The volume per atom of LiCl (rock salt) is to reach 17.84 Å³, within 0.06 Å³, by a suitable choice of biaxial strain in the (110) plane. Calculations with PBE+D4 in CP2K 2026.2 find it. The search is restricted to 0, +1.5, +3 and +4.5 %, since no other settings can be run.

A first run at +3 % yields 17.39 Å³.

Because stretching a crystal usually gives it more volume, a result that is too low calls for +4.5 % next. It gives 17.81 Å³.

This matches 17.84 Å³ within the tolerance, which ends the search.